Task: among 9 crystals of four elements, find one with an effective electron mass of 0.256 mₑ ± 0.030 mₑ. Each candidate is calculated separately with PBE+D3(BJ) in Quantum ESPRESSO. Relaxation of the structures had been done earlier, with PBEsol.

The candidates and their band gaps, as obtained in earlier calculations:

\begin{tabular}{lr}
\hline
candidate & band gap (eV) \\
\hline
Al2GaSbP2 (Imm2) & 0.76 \\
AlGa2InO6 (R3) & 2.76 \\
Rb3KNa4Te4 (P-43m) & 2.00 \\
Si2GeSnO8 (P-4m2) & 3.40 \\
Al6BiSbAs4 (C222) & 0.91 \\
AlGaSbAs (R3m) & 0.41 \\
MgZnAl4O8 (F-43m) & 4.53 \\
Cs2NaGaCl6 (R-3m) & 3.33 \\
Si6GeSnO16 (C2) & 4.02 \\
\hline
\end{tabular}

Earlier results for crystals of four elements show that those with a larger band gap mostly have a larger effective electron mass. This guides the choice of candidates.

The first candidate is AlGaSbAs, with an effective electron mass of 0.083 mₑ.

The result is below the target. We move to a larger band gap and take Al6BiSbAs4 (0.91 eV), which gives 0.103 mₑ.

Since that is too low, Rb3KNa4Te4, with a larger band gap of 2.00 eV, is next. Result: 0.262 mₑ.

The crystal fits the target 0.256 mₑ. The search is finished.